Controlling the work function of NiSi (Pnma) through the thickness of a film with (001) faces

The question is at which thickness of a film with (001) faces the work function of NiSi (Pnma) reaches 4.163 eV, within 0.006 eV. Calculations with PBEsol in SIESTA provide the answer. Calculations are available only at 5.5, 8.3, 11 and 13.8 Å, so the search is confined to these settings.

The value obtained at 13.8 Å, the starting point, is 4.290 eV. With the first run placed at one end of the range of settings and its result too high, the remaining candidates all lay on one side, and the following run, at 8.3 Å, gave 4.282 eV. The previous step fell short of the target, so the setting was taken further, to 5.5 Å, where the value is 4.160 eV. That result falls within the tolerance, which brought the search to an end.